Lattice thermal conductivity at 300 K across crystals of space group P3m1 that contain selenium: looking for a match to the target

We looked for a crystal among 11 crystals of space group P3m1 that contain selenium whose lattice thermal conductivity at 300 K is 1.6 W/(m K), within 0.3 W/(m K), calculating one candidate at a time using PBEsol in the unnamed code.

Previous calculations already provide the transverse speed of sound for all candidates. They are collected in the table.

| candidate | transverse speed of sound (km/s) |
|---|---|
| Mg3Zn3Se2S4 | 2.5 |
| Cd6Te3Se2S | 1.6 |
| MgCd3Te2Se2 | 1.6 |
| Zn3CdSeS3 | 2.4 |
| ZnCdSe2 | 1.9 |
| Hg4Te2SeS | 1.3 |
| ZnCd5Te4Se2 | 1.6 |
| Zn6Te3Se2S | 2.2 |
| MgCd5Te4Se2 | 1.6 |
| Cd5HgTe4Se2 | 1.5 |
| Zn3CdTe2Se2 | 1.9 |

The choice is guided by earlier results for crystals of space group P3m1 that contain selenium. In these, crystals with a higher transverse speed of sound mostly also have a higher lattice thermal conductivity at 300 K.

A first calculation for Mg3Zn3Se2S4 yields a lattice thermal conductivity at 300 K of 9.9 W/(m K). Too high, so we looked for a lower transverse speed of sound. The choice is Cd6Te3Se2S, whose transverse speed of sound is 1.6 km/s, and the result is 3.1 W/(m K). A straight line through the last two results puts the target at a transverse speed of sound of about 1.4 km/s. Of the crystals left, Hg4Te2SeS comes nearest (1.3 km/s), and it gives 0.5 W/(m K). A straight-line estimate through the last two results lands at a transverse speed of sound of about 1.4 km/s. Since Cd5HgTe4Se2, at 1.5 km/s, is closest among the rest, it was run next and gave 1.8 W/(m K). So this is the crystal we were after, and no further candidates need checking.